At which share of K replaced by Rb does the lattice parameter a of K2SeBr6 (I4/mmm) come to 7.6260 Å, within 0.0060 Å? Calculations with PBE in VASP 6.6.1 are used to answer this. The available settings were limited to 0, 25, 50, 75 and 100 %.

The search begins at 100 %, with a result of 7.6813 Å. A value above the target came from the very first run, which used an extreme setting. Only the settings on the opposite side are left, and 50 % is tried next, giving 7.6244 Å. Here the target of 7.6260 Å is met within the tolerance, after two runs in total. By interpolating between the runs, the setting that gives exactly 7.6260 Å comes to about 51.4 %.